Searching among crystals that contain sodium for a given transverse speed of sound

Among 12 crystals that contain sodium, we look for one with a transverse speed of sound of 1.7 km/s, within 0.1 km/s. The transverse speed of sound is calculated with SevenNet-0+D3(BJ) in SevenNet 0.13.0 for one candidate after another. For each candidate, the table lists the volume per atom from earlier calculations.

```
candidate      structure  volume per atom (Å³)
K3NaTe2O8          P-3m1                17.593
KNa4AgSb2           R-3m                27.479
NaLiTa2O6             R3                11.369
Na2Sr6BiSbO12        R-3                15.033
NaLiMn2O4           Pmm2                10.325
NaMgHI2             P2/m                24.417
NaYSO               Pmm2                22.510
NaScTi2O6          Fm-3m                11.122
NaPH4O5           P2_1/m                 9.549
NaLi7F8            Fm-3m                 8.608
RbK3Na4Te4         P-43m                38.767
NaZr2BiO6         P4/mmm                14.111
```

Among crystals that contain sodium, a larger volume per atom has mostly gone together with a lower transverse speed of sound in earlier results, and this guides our choice.

1. Starting with NaZr2BiO6, we obtain 3.1 km/s.
2. This is too high, so we turn to a crystal with a larger volume per atom: NaMgHI2, whose volume per atom is 24.417 Å³. It gives 1.8 km/s.

This crystal meets the requirement, which completes the search.